Sought is the one among 15 crystals that contain caesium whose volume per atom equals 24.612 Å³ within 1.000 Å³. Each candidate is calculated in turn with PBEsol using GPAW 26.7.0. Already available for all candidates is the mean atomic mass, listed here.

| candidate | structure | mean atomic mass (u) |
|---|---|---|
| Cs6ZnCoCl10 | I-42m | 71 |
| CsAg3Cl4 | Pm-3m | 75 |
| CsHClF | Ima2 | 47 |
| Cs2AgBiSb2 | P-4m2 | 138 |
| Cs2HgF4 | I4/mmm | 77 |
| CsNaSeO4 | P-3m1 | 43 |
| CsKCa2P2 | Pmmm | 52 |
| Cs2CdHgBr6 | P-3m1 | 106 |
| Cs3As | P6_3/mmc | 118 |
| CsHgF3 | cubic perovskite | 78 |
| Cs4HfSnCl12 | R-3m | 70 |
| CsZn4Sb2As | P4/mmm | 89 |
| Cs2ScCuCl6 | P-3m1 | 59 |
| Cs2YAsSe | P-6m2 | 102 |
| CsLaNb2O7 | P4/mmm | 52 |

Since earlier results for crystals that contain caesium show a larger volume per atom mostly where the mean atomic mass is higher, the candidates are chosen with this in mind. First comes CsLaNb2O7, whose volume per atom comes out as 15.381 Å³. The next candidate, Cs2HgF4, has a higher mean atomic mass (77 u), as the last result was too low. It gives 22.113 Å³. Next is CsZn4Sb2As, with a mean atomic mass of 89 u, closest among the remaining candidates to the estimate of 86 u from a straight line through the last two results. It gives 25.407 Å³. With this crystal found, the search is complete after three runs.